The task was to determine the pressure that brings the change in volume per atom of HfTiS4 (P-4m2) to -4.1 % within 0.4 %. I used PBE in CP2K 2026.2 for this. As it stands, we can compute results at 4, 8, 12 and 16 GPa and at no other settings.

I began at 12 GPa, which gave -9.8 %. Since the value was too low and the direction was not yet known, I made a second run at 8 GPa, obtaining -7.1 %. The last two runs, joined by a straight line, suggest about 3.6 GPa. At 4 GPa, the nearest setting available, the result was -3.9 %. As this is within the tolerance, no further runs were needed. The search took three runs in total.